Using CHGNet 0.3.0 in the chgnet package, we search for the biaxial strain in the (11-20) plane at which the volume per atom of KNiP3O9 (R3) equals 15.365 Å³ within 0.030 Å³. The available runs cover -1.5, -0.75, 0, +0.75 and +1.5 %, and no other settings.

The calculation at 0 % comes out at 15.179 Å³. We move to +0.75 %, since the value so far is too low and stretching a crystal usually gives it more volume. This run gives 15.346 Å³. That is close enough to the target of 15.365 Å³, and we stop after two runs.